Using MACE 0.3.16 with MACE-MPA-0, defect formation energy is calculated candidate by candidate to find which of 10 carbon interstitials in crystals that contain aluminium reaches 1.028 eV within 0.100 eV.

Earlier calculations give the maximum shift of a host atom of each candidate, as listed below.

| candidate | crystal structure | defect | max. shift of a host atom (Å) |
|---|---|---|---|
| Ti3Ta3Al2C4 | P3m1 | C interstitial, cell of 49 atoms | 0.199 |
| Cr4AlCuS8 | F-43m | C interstitial, cell of 29 atoms | 0.944 |
| Al4CuRu | P4/mmm | C interstitial, cell of 25 atoms | 0.228 |
| Al | fcc | C interstitial, cell of 28 atoms | 0.074 |
| Al3Cu2 | P-3m1 | C interstitial, cell of 31 atoms | 0.317 |
| Al3Rh2Ir | Cmmm | C interstitial, cell of 25 atoms | 0.358 |
| TiAlWC | P-3m1 | C interstitial, cell of 33 atoms | 0.205 |
| Al2Cu | C2/m | C interstitial, cell of 37 atoms | 0.230 |
| Al6Co3NiRu2 | Pmmm | C interstitial, cell of 25 atoms | 0.374 |
| TiAl6W | P4/mmm | C interstitial, cell of 33 atoms | 0.178 |

For carbon interstitials in crystals that contain aluminium, earlier results show that a larger maximum shift of a host atom mostly goes with a higher defect formation energy. This trend guides the choice of the next candidate.

1. The first candidate, the C interstitial in Al6Co3NiRu2, gives a defect formation energy of 2.400 eV.
2. Next is the C interstitial in Al, whose maximum shift of a host atom of 0.074 Å is smaller. Its result is 1.045 eV.

The result matches the target of 1.028 eV, so this crystal is the one sought.